This section records a search among 11 crystals that contain tin for one with a minimum direct gap of 0.40 eV, with a tolerance of 0.08 eV. Candidates are calculated one after another with r2SCAN using VASP 6.6.1. The table below gives the mean nearest-neighbour distance of each candidate, taken from earlier calculations.

```
candidate   structure  mean nearest-neighbour distance (Å)
SnS2            Fd-3m                               2.5774
SnPb4S5          R-3m                               2.9645
Ti2SnPb3O9         Pm                               2.0337
Nb2SnO6         P-3m1                               2.0621
Si10GeSn5          P2                               2.4606
Cs2SnPbBr6      Fm-3m                               3.1667
HfSn3O8         P-42m                               2.0211
SiSn5C6          P31m                               2.0529
Si3Sn            Cmcm                               2.4017
Si4Sn           I-4m2                               2.4198
Hf3SnO8         Pm-3m                               2.1847
```

The choice is guided by earlier results for crystals that contain tin: within that group, those with a larger mean nearest-neighbour distance mostly show a smaller minimum direct gap.

First, Si10GeSn5 is calculated, giving a minimum direct gap of 0.15 eV. Since the result falls short of the target, Si3Sn is chosen next for its smaller mean nearest-neighbour distance of 2.4017 Å. Its value is 0.63 eV. This is too high, so the next candidate has a larger mean nearest-neighbour distance: Si4Sn, with 2.4198 Å. It gives 0.38 eV. Being within the tolerance, this crystal satisfies the search, and no further candidates are examined.